I was looking for one among 12 titanium vacancies with a defect formation energy of 15.04 eV, to within 0.50 eV. Each candidate was calculated in turn in VASP using PBEsol. I started from the outward shift of the neighbours values that earlier calculations had produced for the candidates:

```
candidate   crystal structure                                                                                defect  mean outward shift of neighbours (Å)
MgTi2CdO6                  R3                                            Ti vacancy (site 2 of 2), cell of 39 atoms                                   0.3
BaSr2Ti3O9              P-3m1                                            Ti vacancy (site 1 of 2), cell of 29 atoms                                   0.1
TiTaNbC3                   Pm                                            Ti vacancy (site 2 of 2), cell of 23 atoms                                   0.1
ZrTi3Si8                 Amm2                                            Ti vacancy (site 1 of 2), cell of 35 atoms                                  -0.1
TiNbAlC                 P-6m2                Ti vacancy, +0.5% biaxial strain in the (0001) plane, cell of 31 atoms                                   0.1
TiNiSi2                  Pmmn                                                          Ti vacancy, cell of 31 atoms                                  -0.1
Ti5CN4                   C2/m                                    Ti vacancy (next to 2 C and 4 N), cell of 29 atoms                                   0.1
HfTi3Si4                   Pm                                            Ti vacancy (site 3 of 3), cell of 31 atoms                                  -0.1
TiNbO4                   Pmma                                                          Ti vacancy, cell of 23 atoms                                   0.2
HfTi2CN2                 P3m1  Ti vacancy (next to 6 N), +2.4% biaxial strain in the (0001) plane, cell of 23 atoms                                   0.1
Ti3NbAl2C2               P3m1                                            Ti vacancy (site 2 of 3), cell of 31 atoms                                   0.1
TiCdAsP                   R3m                  Ti vacancy, +1% biaxial strain in the (0001) plane, cell of 31 atoms                                  -0.6
```

Among titanium vacancies, earlier results showed outward shift of the neighbours and defect formation energy mostly rising together: a larger outward shift of the neighbours usually meant a higher defect formation energy. This guided the choice.

The first candidate was the Ti vacancy in ZrTi3Si8, and its defect formation energy came out as 3.11 eV. That was too low, so I took a crystal with a larger outward shift of the neighbours next: the Ti vacancy in MgTi2CdO6, with an outward shift of the neighbours of 0.3 Å. It gave 15.05 eV. That was within the tolerance of the target, so this crystal was the one I was looking for.